This section determines the strain along a shortest lattice vector under uniaxial stress that brings the minimum direct gap of CdSnSe2 (single layer) to 2.00 eV, to within 0.01 eV, using r2SCAN as implemented in VASP. Calculations are available only at the settings 0, +0.75, +1.5 and +3 %.

The initial run is made at 0 % and gives 2.07 eV.

First run: extreme setting, value too high. Only the settings on one side remain, so +0.75 % comes next. Result: 2.00 eV. With 2.00 eV at +0.75 %, the target of 2.00 eV is reached, and the search is complete after two runs.